The following question is considered: at which biaxial strain in the (0001) plane is an in-plane stress of 2.03 GPa obtained for CsLuS2 (P6_3/mmc), within 0.20 GPa? It is answered by calculations with PET-OMAD-S+D3(BJ) in UPET. The settings open to calculation are restricted to -3, -1.5, +1.5 and +3 %.

At −1.5 %, the first run yields −1.52 GPa. The value obtained so far is too low. Since more stretching needs more tensile stress, the next run is made at +1.5 %, which gives 1.12 GPa. A linear estimate from the last two runs places the target at about +2.5 %. The run is therefore made at +3 %, the nearest available setting, and yields 2.06 GPa. This is within the tolerance, and the search ends.